# Finding a crystal with a set elastic constant C11 among crystals of two elements

Among 12 crystals of two elements, one with an elastic constant C11 of 49.08 GPa is sought. The tolerance is 10.00 GPa. Candidates are calculated one after another with MACE-MPA-0 in MACE 0.3.16. Previous calculations provide the volume per atom of all candidates. The table below lists them.

| candidate | volume per atom (Å³) |
|---|---|
| TiAg (CsCl type) | 17.78 |
| Co7Cu (P4/mmm) | 11.04 |
| Hf3Pt (Pm-3n) | 19.68 |
| ZnNi (CsCl type) | 12.07 |
| HfOs (CsCl type) | 17.23 |
| NaSn3 (Cu3Au type) | 26.57 |
| ReW3 (P4_2/mmc) | 16.02 |
| InBi (zinc blende) | 39.20 |
| Al5Ni (R-3c) | 14.74 |
| FePt3 (Cu3Au type) | 14.96 |
| CoCu3 (R-3m) | 11.69 |
| MgNb2 (P6_3/mmc) | 18.35 |

For crystals of two elements, earlier results link volume per atom and elastic constant C11. A higher value of one mostly comes with a lower value of the other. The choice of candidates follows this. The first candidate is Al5Ni. Its elastic constant C11 comes out as 135.74 GPa. The target is lower than this. A larger volume per atom is needed. Hf3Pt, with 19.68 Å³, yields 202.93 GPa. The value for Hf3Pt moved away from the target. This shows that the volume per atom is only part of the picture. The search proceeds. To bring the value down, NaSn3 is calculated (volume per atom 26.57 Å³, larger): 55.95 GPa. The tolerance is met. The search ends after three runs.